We're searching for the biaxial strain in the (0001) plane that gives Mg2Zn3Hg3S8 (P3m1) a volume per atom of 24.0 Å³, plus or minus 0.1 Å³, by running MACE-MPA-0 in MACE 0.3.16 at several settings. We can only run the calculation at a fixed set of settings, namely -2, -1, 0, +1 and +2 %.

Starting at 0 %, the result is 23.4 Å³. The current value is too low. It is known that stretching a crystal usually gives it more volume. Following that, the next setting is +1 %, with a result of 23.7 Å³. If we draw a straight line through the last two runs, it reaches the target at about +2.0 %. The nearest setting we can use is +2 %, and that gives 24.0 Å³. This is close enough to the target of 24.0 Å³, and we can stop.